Calculations with HSE06+D3(BJ) in VASP 6.6.1 are used to find out which thickness of a film with (110) faces brings the minimum direct gap of HgSe (zinc blende) to 1.4 eV, to within 0.1 eV. For the relaxation of the crystal structures, PBE was used, a different method from the one behind these values. It should be kept in mind that runs are possible only at 6.6, 11.1, 15.5 and 19.9 Å.

Starting at 15.5 Å, the calculated value is 0.7 eV.

Because the result is too low and the direction is not yet known, a second run is made at 6.6 Å. This gives 1.4 eV. With this value inside the tolerance, the search is finished.